The question: which of 10 crystals that contain germanium has a transverse speed of sound of 1.22 km/s, within 0.06 km/s? We calculate the transverse speed of sound with MACE-MPA-0 in MACE, one candidate at a time. We start from known values. Earlier calculations give the following mean nearest-neighbour distances:

| candidate | structure | mean nearest-neighbour distance (Å) |
|---|---|---|
| V6FeGe | Pm-3 | 2.32 |
| Ta4Co7Ge6 | Im-3m | 2.48 |
| Cd2SiGeO6 | R3 | 1.91 |
| HfSiGe2O8 | P-1 | 1.86 |
| Co2Ni2SiGe3 | Pm | 2.33 |
| TiRu2Ge | P4/mmm | 2.63 |
| GeSn3O8 | Cmmm | 1.99 |
| SiGeSn2O8 | Immm | 1.88 |
| Ge2Sn5Pb3 | R3m | 2.80 |
| Ge7Sn | Cm | 2.50 |

Earlier results for crystals that contain germanium show that those with a larger mean nearest-neighbour distance mostly have a lower transverse speed of sound. We use this to guide the choice. The first candidate is SiGeSn2O8, and its transverse speed of sound comes out as 4.28 km/s. Above the target, so we choose Ge2Sn5Pb3, whose mean nearest-neighbour distance of 2.80 Å is larger, and obtain 1.18 km/s. That matches 1.22 km/s within the tolerance, so this crystal is our answer.